Matching a desired shear modulus across crystals of space group Immm that contain oxygen

The aim is to identify one of 10 crystals of space group Immm that contain oxygen with a shear modulus of 149.6 GPa, accurate to 3.0 GPa, and rigid-ion Morse calculations in LAMMPS are carried out candidate by candidate. The table below lists the mean nearest-neighbour distance of each candidate, taken from earlier calculations.

| candidate | mean nearest-neighbour distance (Å) |
|---|---|
| Zr3GeO8 | 1.9893 |
| Si3GeO8 | 1.8241 |
| SiSn3O8 | 1.9245 |
| SrCa2O3 | 2.3637 |
| ZrTiGe2O8 | 1.9135 |
| SiGe3Sn4O16 | 1.8932 |
| Ca2ZnO3 | 2.2341 |
| SiGe2SnO8 | 1.8703 |
| SiGeSn6O16 | 1.9438 |
| Mg4ZnO5 | 2.1056 |

Since earlier results for crystals of space group Immm that contain oxygen show that those with a larger mean nearest-neighbour distance mostly have a lower shear modulus, the mean nearest-neighbour distance of each candidate offered a guide to where its shear modulus would lie.

The first candidate is SiGe2SnO8, whose shear modulus comes out as 140.1 GPa. Too low a result leads next to Si3GeO8, whose mean nearest-neighbour distance of 1.8241 Å is smaller, and the calculation gives 147.9 GPa. This value matches the target of 149.6 GPa within the tolerance, so this crystal is the one sought.